We wish to determine the biaxial strain in the (001) plane for which Mn3PtIrMo3 (Pm) has a density of 12.5 g/cm³, allowing a tolerance of 0.1 g/cm³. Each trial is a calculation with PET-OMat-S, carried out in UPET. Calculations are available only at the following settings: 0, +1.5, +3 and +4.5 %.

Starting at 0 %, we obtain 12.8 g/cm³. As the value found so far is too high and stretching a crystal usually lowers its density, the search continues with +3 %. The result at this setting is 12.2 g/cm³.

A linear estimate from the last two results places the target near +1.5 %. We therefore run at +1.5 %, the nearest setting available, and obtain 12.5 g/cm³. This value is close enough to 12.5 g/cm³, and the search is complete after three runs.